## Screening crystals of two elements by effective electron mass

The target is an effective electron mass of 0.30 mₑ, with a tolerance of 0.01 mₑ. There are 9 crystals of two elements to choose from. Each effective electron mass comes from a PBE+D3 calculation in CP2K. Geometries were taken from a PBEsol relaxation done beforehand. Each candidate has a known band gap from previous calculations. The table shows these values.

```
candidate          band gap (eV)
Ga2S3 (R-3c)                0.57
AlN (wurtzite)              4.13
InP (zinc blende)           0.65
Ga2O3 (R-3c)                2.68
LuF3 (P-3c1)                8.19
SnO2 (rutile)               0.91
GeC (R-3m)                  0.49
GaN (wurtzite)              1.92
BP (wurtzite)               1.02
```

Earlier results for crystals of two elements show a trend. Those with a larger band gap mostly have a larger effective electron mass. This trend guides the choice of candidates.

Candidate one is InP. Its calculated effective electron mass is 0.05 mₑ.

The last result is too low. A larger band gap should help, so AlN (4.13 eV) is calculated. It gives 0.30 mₑ.

The search is complete after two runs. This crystal meets the target.